Calculations with optB88-vdW in SIESTA 5.4.2 were used to determine the strain along [1-100] under uniaxial stress for which NaNbN2 (R-3m) reaches a density of 4.967 g/cm³, within 0.005 g/cm³. Calculations are available only at -1, 0, +1 and +2 %, so the answer is limited to these settings.

A first calculation at 0 % yields 4.937 g/cm³.

Given that stretching a crystal usually lowers its density, a value that is too low points toward -1 %, and the run there gave 4.968 g/cm³.

With this the target of 4.967 g/cm³ is met within the tolerance, and the search is complete.